# Screening crystals that contain lithium for a prescribed band gap

To identify which of 12 crystals that contain lithium has a band gap of 5.779 eV within 0.300 eV, we compute the band gap of individual candidates sequentially with HSE06 in VASP. All calculations were performed on structures previously relaxed at the LDA level. The table below lists the previously known mean atomic mass of each candidate.

\begin{tabular}{lr}
\hline
candidate & mean atomic mass (u) \\
\hline
Li8TiO6 (P6\_3cm) & 13.29 \\
Li2CuBi (Heusler) & 71.60 \\
Li8SnO6 (P6\_3cm) & 18.01 \\
Cs2LiSbI6 (P4/mmm) & 115.59 \\
Li8GeO6 (P6\_3cm) & 14.94 \\
Li2SeO (P6\_3mc) & 27.21 \\
Cs2LiSbCl6 (P4/mmm) & 60.72 \\
Li8SiO6 (P6\_3cm) & 11.97 \\
Li3PSe2S2 (Fmm2) & 34.23 \\
Li2HfO3 (C2/m) & 40.06 \\
LiBTe2 (P3m1) & 68.24 \\
Li2Se (antifluorite) & 30.95 \\
\hline
\end{tabular}

Within crystals that contain lithium, a higher mean atomic mass has mostly been found together with a smaller band gap in previous results, and this observation informs which candidate is examined next.

We begin with Li2SeO, for which the band gap comes out as 0.000 eV. This result is too low, so a crystal with a lower mean atomic mass is chosen next: Li8SiO6, with a mean atomic mass of 11.97 u. It gives 6.728 eV. From a straight line through the last two results, a mean atomic mass of about 14.12 u is expected to meet the target. The remaining candidate nearest to this is Li8GeO6, at 14.94 u, giving 5.710 eV. Its result meets the target of 5.779 eV, so this is the crystal that was looked for.